We want to know at what pressure the lattice parameter c of KLiTe2 (P6_3/mmc) comes to 13.0460 Å, give or take 0.0300 Å. To find out, we run r2SCAN in GPAW 26.7.0. Calculations are limited to this set: 0, 1.5, 3 and 6 GPa.

The first setting is 0 GPa, which gives 13.3121 Å.

It helps to remember that pressure usually shortens the lattice parameters. Our value is too high, so 3 GPa is the next setting on the right side, and it gives 12.8842 Å.

A straight line through the last two runs reaches the target at about 1.9 GPa. The nearest setting available is 1.5 GPa, which gives 13.0555 Å.

This is within the tolerance of the target, so the search stops here.

To keep track of what was done, the runs are summarised here in the order they were made.

```
pressure (GPa)    c (Å)
0               13.3121
3               12.8842
1.5             13.0555
```